Search over biaxial strain in the (100) plane for a target band gap in MoSeS (C2/m)

Task: find the biaxial strain in the (100) plane at which the band gap of MoSeS (C2/m) reaches 0.808 eV, within 0.040 eV. Calculations use r2SCAN+D3(BJ) in GPAW. Only -2, -1, 0, +1 and +2 % are available as settings for the runs.

A first run at +1 % gives a value of 0.890 eV.

The result lies above the target. A second run at +2 % is made to find the direction and yields 0.704 eV. No available setting meets the target. Settings +1 % and +2 % are adjacent and bracket 0.808 eV, yet both miss it by more than the tolerance. Closest result: +1 %, with 0.890 eV. A straight line between the two results crosses the target near +1.4 %.